The question here is which of 9 films that contain nickel has a maximum atomic spin moment of 0.77 μB, within 0.09 μB. The maximum atomic spin moment is calculated with revPBE in SIESTA 5.4.2, one candidate at a time. Before these calculations, all structures were relaxed with PBE.

The following table gives the density of states near the Fermi level of the candidates, as found in earlier calculations.

```
candidate         crystal structure                     film  DOS within 0.2 eV of the Fermi level (states/eV per atom)
Fe2CoNi(110)                 P4/mmm                    4.1 Å                                                       0.69
Fe4Ni(001)                   I4/mmm                   21.3 Å                                                       0.94
Fe5Ni9Pt6(111)                    –  10 Å, Pt at the surface                                                       0.74
Fe5Ni9Pd6(111)                    –  10 Å, Pd at the surface                                                       0.76
FeNi3(111)                        –  10 Å, Ni at the surface                                                       0.81
HfCo2Ni2As2(001)                  –   8 Å, Co at the surface                                                       1.05
Ni3Pt(10-10)                      –   9 Å, Pt at the surface                                                       1.70
Ni3Au(10-10)                      –   9 Å, Au at the surface                                                       1.59
HfFe2Ni2As2(001)                  –   8 Å, Fe at the surface                                                       0.94
```

In earlier results for films that contain nickel, the density of states near the Fermi level and the maximum atomic spin moment mostly move in opposite directions, those with a higher density of states near the Fermi level having a smaller maximum atomic spin moment. We follow this trend in choosing.

The first candidate is HfCo2Ni2As2(001), and its maximum atomic spin moment comes out as 1.39 μB. The result is too high. Following the rule of thumb, we pick Ni3Au(10-10), which has a higher density of states near the Fermi level of 1.59 states/eV per atom, and obtain 0.70 μB. The result agrees with 0.77 μB within the tolerance, so this is the crystal that was sought.